The question is at which strain along [100] under uniaxial stress the band gap of In2TeSe (Cm) reaches 0.877 eV, within 0.009 eV. I answered it with HSE06@PBE calculations in GPAW 26.7.0. Before these calculations, the structures were relaxed with PBE+D3(BJ). I can only run it at -2.4, -1.6, -0.8 and 0 %.

Starting at 0 %, I got 0.692 eV. My first run sat at the very end of the available settings. Its value came out too low. So the search can only move in one direction. I ran -1.6 % next. The result is 0.820 eV. From the last two runs, a linear estimate gives about -2.31 %. The closest available choice is -2.4 %. The result there is 0.872 eV. This one is within the tolerance. The search is finished.

Here are all the runs, in the order I made them.

```
strain (%)  band gap (eV)
0                   0.692
-1.6                0.820
-2.4                0.872
```